Search over 10 crystals that contain germanium for a volume per atom of 10.772 Å³, within 0.200 Å³. Method: SevenNet-0. Program: SevenNet. One candidate per run.

For every candidate, the mean atomic mass is already known. It is listed below.

```
candidate  structure  mean atomic mass (u)
PtIrSiGe      Pmn2_1                122.00
Zr3Ge3N8        R-3m                 43.12
Si7GeC8          R3m                 22.83
Co3Ge2         P-6m2                 64.41
Si2GeN4        I-42d                 26.40
CaGeSnO5        C2/c                 38.93
ZrHf2GeO8        R3m                 54.07
TiSiGe          P2/c                 49.53
SiGe4           C2/m                 63.72
NbGe2         I4/mmm                 79.39
```

Earlier results for crystals that contain germanium show that a higher mean atomic mass mostly goes with a larger volume per atom. This guides the choice.

Starting with SiGe4 gives a volume per atom of 22.818 Å³. Too high. Next is a crystal with a lower mean atomic mass, Si7GeC8 at 22.83 u. Result: 10.707 Å³. This crystal meets the target. Done.